Searching over the biaxial strain in the (0001) plane for a target density in TaNb5N6 (P-62m)

Here the aim is to adjust the biaxial strain in the (0001) plane until the density of TaNb5N6 (P-62m) comes within 0.020 g/cm³ of 9.577 g/cm³. Each run is a calculation with PBEsol in VASP 6.6.1. In the present case, a calculation can be run at -1.6, -0.8, 0, +0.8 and +1.6 % only.

At 0 %, the calculated value is 9.677 g/cm³. Our result is too high, and we use what is known to decide the next step. As stretching a crystal usually lowers its density, the appropriate setting is +1.6 %. With it we obtain 9.460 g/cm³. Assuming a straight line through the two most recent points, we expect the target at about +0.74 %. The run at +0.8 %, the nearest available setting, gives 9.568 g/cm³. Since this value is close enough to the target of 9.577 g/cm³, the search is complete. It took three runs.